Which of 12 crystals of space group Cm has a band gap of 0.85 eV within 0.20 eV? Candidates are calculated one at a time with PBE0 in the unnamed code. Before these calculations, all structures had been relaxed with PBEsol. Known mean atomic mass for all candidates:

```
candidate,mean atomic mass (u)
Al4SbAs2P,51.31
Ga7AsP6,53.49
Al7AsP6,32.12
Mg2ZnHgS4,55.35
Sc3AlGaInN6,35.87
Hg3SeS2,124.14
YSc2GaSiO8,31.12
VMn2PO7,27.62
Zn3SeS2,56.54
Sc2AlGaSiO8,26.36
In7AsP6,76.04
Sc2GaInSiO8,33.12
```

The choice of candidate follows a trend seen in earlier results for crystals of space group Cm. There, a higher mean atomic mass mostly comes with a smaller band gap.

The search starts with Al7AsP6, which gives 2.90 eV. To bring the value down, a crystal with a higher mean atomic mass is taken: Zn3SeS2, at 56.54 u. Its result is 3.64 eV. Against the rule of thumb, Zn3SeS2 moved the result away from the target. The mean atomic mass does not determine the outcome alone. The search goes on. Since the value exceeds the target, Hg3SeS2 is chosen next for its higher mean atomic mass of 124.14 u. Result: 0.76 eV. This crystal satisfies the requirement, so no further candidates are checked. Total: three runs.